## Finding the strain along [001] under uniaxial stress at which TaZn2 (Cmmm) reaches a target transverse strain

The goal is a transverse strain of 0.45 % for TaZn2 (Cmmm), within 0.05 %, by adjusting the strain along [001] under uniaxial stress. The runs below were done with PET-OMat-S in UPET. The set of settings is fixed at -1.6, -0.8, +0.8 and +1.6 %, and runs outside that set are not possible.

The first calculation is at +0.8 % and yields −0.21 %. So far the result is too low, and because a crystal that is stretched in one direction usually shrinks across it, the search moves to −1.6 %. That run gives 0.48 %. This result is close enough to 0.45 %, and the search ends after two runs. Exactly 0.45 % would lie at about −1.496 %, judging by interpolation between the runs.